## Which biaxial strain in the (100) plane gives K4AgAuBi2 (C2/m) the wanted volume per atom

Runs with SevenNet-0 in SevenNet 0.13.0 are used to locate the biaxial strain in the (100) plane at which the volume per atom of K4AgAuBi2 (C2/m) equals 35.91 Å³, within 0.04 Å³. Available settings for the runs: -1, -0.5, 0, +0.5 and +1 %. No other values can be run.

The first calculation, at 0 %, yields 36.03 Å³. Current value: too high. Since stretching a crystal usually gives it more volume, the next setting is -1 %. Result: 35.59 Å³.

A straight line through the last two runs reaches the target at about -0.27 %. Nearest available setting -0.5 %: 35.81 Å³. The target 35.91 Å³ falls between the results of the neighbouring settings -0.5 % and 0 %. Neither is within tolerance. Best available: -0.5 %, 35.81 Å³. By linear interpolation the target would be reached near -0.27 %.

Each of the runs above appears in the following table, earliest first.

```
strain (%)  volume per atom (Å³)
0                          36.03
-1                         35.59
-0.5                       35.81
```